I want to find which of the 15 crystals with the zinc-blende structure reaches a lattice parameter a of 6.274 Å, within 0.100 Å. To answer this I calculate one candidate at a time with CHGNet 0.3.0 in the chgnet package.

Known values of the mean atomic mass for all candidates:

| candidate | mean atomic mass (u) |
|---|---|
| GaAs | 72.32 |
| SnC | 65.36 |
| BP | 20.89 |
| PtGe | 133.86 |
| CdTe | 120.00 |
| TlI | 165.64 |
| SiSn | 73.40 |
| GdO | 86.62 |
| CdSe | 95.69 |
| TlCl | 119.91 |
| TlF | 111.69 |
| TlBr | 142.14 |
| GeTe | 100.11 |
| BeO | 12.51 |
| VN | 32.47 |

For crystals with the zinc-blende structure, earlier results link a higher mean atomic mass to a larger lattice parameter a in most cases. That guided which candidate I took.

1. Starting with BeO, I obtain a lattice parameter a of 3.827 Å.
2. That is too low, so the next candidate should have a higher mean atomic mass. I chose GeTe, whose mean atomic mass is 100.11 u. It gives 6.638 Å.
3. From the last two runs, a straight line reaches the target at a mean atomic mass of about 88.77 u. I took GdO (86.62 u), the nearest one left, and got 3.800 Å.
4. A linear estimate from the last two results points to a mean atomic mass near 98.38 u. The closest remaining crystal is CdSe, at 95.69 u, which gives 6.206 Å.

The result meets the target value 6.274 Å, so this is the crystal I was looking for.